### Picking out one of the crystals that contain nickel by its maximum zone-centre phonon frequency without LO shift

We're looking among 12 crystals that contain nickel for one with a maximum zone-centre phonon frequency without LO shift of 334.8 cm⁻¹, give or take 30.0 cm⁻¹. Each candidate is calculated with r2SCAN in the unnamed code, one after the other.

Earlier calculations give us the volume per atom for each candidate. They are collected here:

```
candidate          volume per atom (Å³)
CaCoNiSn2 (I-4m2)                20.422
Ni5AuSn6 (R-3)                   17.888
AlNi4Ge3 (Im-3m)                 12.250
ThNi2H2 (P6/mmm)                 11.303
NiPt (CsCl type)                 12.917
Ni3Sn (Fm-3m)                    12.601
TiNi2B (Heusler)                 10.361
CoNiSn2 (P4/mmm)                 15.304
AlNi2Mo (Heusler)                12.585
ThNi2 (P6/mmm)                   18.111
Zr2Ni (I4/mcm)                   18.296
LiNiBC (P4/nmm)                  10.936
```

Earlier results for crystals that contain nickel show that those with a larger volume per atom mostly have a lower maximum zone-centre phonon frequency without LO shift. That gives us a way to choose the next candidate.

1. The first candidate is Ni3Sn, which gives 239.4 cm⁻¹.
2. The value is below the target, so we move to ThNi2H2, with its smaller volume per atom of 11.303 Å³. It gives 1028.5 cm⁻¹.
3. Fitting a straight line through the last two results gives a volume per atom near 12.444 Å³. We pick AlNi2Mo, at 12.585 Å³, the nearest one left, and get 311.9 cm⁻¹.

That is within the tolerance, so this crystal is the one we were looking for, found after three runs.